The aim of this search is to find the share of Mg replaced by Be at which the lattice parameter c of MgTe (wurtzite) reaches 7.3413 Å, within 0.0050 Å. Each setting is checked by a calculation with PET-OMat-S+D3(BJ) in UPET 0.3.1. Runs are possible only at the following settings: 0, 4.17, 6.25 and 12.5 %.

The initial run is made at 0 % and returns 7.3775 Å. With the starting setting at the edge of what is available and its result above the target, the search can only proceed in one direction. It moves to 4.17 %, where the calculation returns 7.3403 Å. This result lies within the tolerance around the target of 7.3413 Å, so the search stops here after two runs.